# Search among crystals of two elements for a given maximum zone-centre phonon frequency without LO shift

Using r2SCAN+D3(BJ) in GPAW, candidates from 9 crystals of two elements are calculated one after another to find a maximum zone-centre phonon frequency without LO shift of 156.90 cm⁻¹, within 7.00 cm⁻¹. Earlier calculations give the mean nearest-neighbour distance of each candidate, as listed below.

```
candidate            mean nearest-neighbour distance (Å)
NaBr (rock salt)                                   2.946
NaI (rock salt)                                    3.199
ZrS2 (CdI2 type)                                   2.561
InS (P6_3/mmc)                                     2.518
SnI4 (P-43m)                                       2.685
Bi2S3 (R-3m)                                       2.774
ZnS (zinc blende)                                  2.317
NaCl (rock salt)                                   2.776
Li2S (antifluorite)                                2.450
```

The choice draws on earlier results for crystals of two elements: those with a larger mean nearest-neighbour distance mostly show a lower maximum zone-centre phonon frequency without LO shift.

1. First in line is Li2S, whose maximum zone-centre phonon frequency without LO shift is 395.76 cm⁻¹.
2. This is too high, so a crystal with a larger mean nearest-neighbour distance is next: NaI, with 3.199 Å. It gives 127.13 cm⁻¹.
3. With the result too low, NaBr is chosen for its smaller mean nearest-neighbour distance of 2.946 Å. It yields 152.11 cm⁻¹.

Here the search stops, since this crystal meets the target within the tolerance.